The question is which of 10 crystals that contain vanadium comes within 30.00 cm⁻¹ of a maximum zone-centre phonon frequency without LO shift of 1176.82 cm⁻¹. Calculations with PBEsol in the unnamed code check one candidate at a time.

Earlier calculations supply the mean nearest-neighbour distances listed here for all candidates.

```
candidate       mean nearest-neighbour distance (Å)
VH (rock salt)                                 1.95
ZrTiVC2 (R3m)                                  2.11
TaV2CN2 (P3m1)                                 2.09
NbV5C3 (P31m)                                  2.01
HfVS4 (P2_1/m)                                 2.43
Hf3VN4 (Pmmm)                                  2.19
TaV2Ge6 (C222)                                 2.58
VBO3 (R-3c)                                    1.51
HfV3CN3 (P4mm)                                 2.02
V2Zn5Pt (C222)                                 2.62
```

Earlier results on crystals that contain vanadium guide the selection. Where the mean nearest-neighbour distance is larger, the maximum zone-centre phonon frequency without LO shift is mostly lower.

The first calculation treats ZrTiVC2 and yields 658.89 cm⁻¹.

The value is too low. Next comes VBO3, with a smaller mean nearest-neighbour distance of 1.51 Å, and it gives 1185.88 cm⁻¹.

This crystal is the one the search looks for, and the search ends after two runs.